From a set of 9 crystals of three elements, a crystal with a band gap of 2.118 eV is sought, with a tolerance of 0.100 eV. The band gap is computed for one candidate at a time using r2SCAN in GPAW. All calculations were performed on structures that had been relaxed beforehand with PBEsol. The known values of mean atomic mass for the candidates are given below.

```
candidate     structure  mean atomic mass (u)
CoSbS            Pmn2_1                 70.92
Be4TeO7           F-43m                 22.97
YAl3Ni2          P6/mmm                 47.87
SiGe5Sn2           Aem2                 78.58
Si2GeN4             R3m                 26.40
NaPN2             I-42d                 20.49
In3SbP2           I-4m2                 88.03
CoSiGe     half-Heusler                 53.22
ZrGeO4             Cmmm                 37.98
```

Among crystals of three elements, a higher mean atomic mass has mostly been found together with a smaller band gap in earlier results, and the search is directed accordingly.

1. The search begins with CoSiGe. Its band gap is calculated to be 0.000 eV.
2. As the result is too low, a candidate with a lower mean atomic mass is taken next. For Be4TeO7 (22.97 u), the calculation gives 2.163 eV.

With this result the search is complete after two runs. The crystal matches 2.118 eV within the tolerance.